To find out at which biaxial strain in the (001) plane the volume per atom of Ga2AsP (Pmn2_1) equals 21.09 Å³ within 0.03 Å³, a series of PBEsol runs was made in Quantum ESPRESSO. Keep in mind that results exist only at -1, 0, +1 and +2 %.

We start at 0 %, which gives 21.33 Å³.

So far the result is too high. We know that stretching a crystal usually gives it more volume, so the search moves to -1 %. That run gives 21.10 Å³. This is close enough to the target of 21.09 Å³, and the search ends after two runs.